Our question is this: which biaxial strain in the (001) plane brings the volume per atom of SnS (Pnma) to 25.00 Å³, to within 0.05 Å³? To find out, we run calculations with HSE06 in the unnamed plane-wave code. We can only run the calculations at the following settings: -3, -1.5, 0, +1.5 and +3 %. Values in between are not available.

The calculation at 0 % comes first and gives 25.33 Å³.

The value so far is too high. Since stretching a crystal usually gives it more volume, the next run uses -3 %, and it gives 24.97 Å³.

This is close enough to 25.00 Å³: -3 % gives 24.97 Å³. In total, we made two runs.